Using MACE-MPA-0+D3(BJ) in MACE, we search for the biaxial strain in the (100) plane at which ZrPtS4 (P2/m) has a volume per atom of 20.53 Å³, to within 0.03 Å³. Calculations are available only at -1, 0, +1 and +2 %.

We begin at 0 %, which gives 20.29 Å³.

The value so far is too low. Since stretching a crystal usually gives it more volume, the next run used +1 %, which gave 20.52 Å³. With this, the search for 20.53 Å³ is complete after two runs.